Goal: the share of Al replaced by Ti at which the lattice parameter a of Al2O3 (R-3c) reaches 4.908 Å, within 0.010 Å. Calculations with PBE in Quantum ESPRESSO 7.5 answer this. Calculations can be run at 0, 25, 50, 75 and 100 % and at no other settings.

Run 1 at 75 % gives 5.037 Å. The value is too high. With one run the direction is unknown, so we try 50 %, which gives 5.001 Å.

The change went the right way but not far enough. Moving on to 25 % gives 4.908 Å. This is within tolerance of the target, so the search ends.